The question is which of 9 crystals that contain nitrogen has an effective hole mass of 0.5 mₑ, within 0.1 mₑ. The effective hole mass is calculated with PBEsol in VASP, one candidate at a time. The table below lists the candidates together with their minimum direct gap, taken from earlier calculations.

```
candidate     structure  minimum direct gap (eV)
Y2AlGa2N5          R-3m                     1.45
Y2ScAlN4           Cmmm                     0.30
Sc3Al2InN6         C2/m                     0.75
Sr3AsN             Pnma                     0.68
YSc3Al3In2N9       P31m                     1.92
Mg6SbPN2         P4/mmm                     1.23
Ga2InN3          C222_1                     0.76
GaInB2N4           P2/m                     2.22
Mg4Hf2SiGeN8         P1                     2.90
```

For crystals that contain nitrogen, earlier calculations indicate that the effective hole mass is mostly larger where the minimum direct gap is larger. The search made use of this. A calculation for Sc3Al2InN6, the first candidate, yields 0.3 mₑ. The result lies below the target, and the search moves to a larger minimum direct gap. For Ga2InN3 (0.76 eV) the calculation yields 0.2 mₑ. The value for Ga2InN3 departs from the expected trend, and the minimum direct gap is therefore not all that counts. As the value is below the target, Mg6SbPN2 is chosen next for its larger minimum direct gap of 1.23 eV, and it gives 0.2 mₑ. As the value is below the target, Y2AlGa2N5 is chosen next for its larger minimum direct gap of 1.45 eV, and it gives 0.5 mₑ. This crystal is therefore the one that was sought, and the search ended there.